**Finding the share of P replaced by Te that gives LiMgP (P-62m) a chosen distance to the site's neighbours**

Our task is to find the share of P replaced by Te at which LiMgP (P-62m) has a distance to the site's neighbours of 2.8724 Å, within 0.0030 Å. Calculations with PBEsol, run in SIESTA 5.4.2, will answer it. We can carry out runs at 0, 5.56, 11.11 and 16.67 % and at no other settings.

We begin at 5.56 % and obtain 2.8645 Å. Too low, then. One point says nothing about direction, so we add a run at 16.67 % and obtain 2.8896 Å. The last two points, joined by a straight line, reach the target at about 9.1 %. At 11.11 %, the nearest setting, the result is 2.8710 Å. This result lies within the tolerance, which completes the search.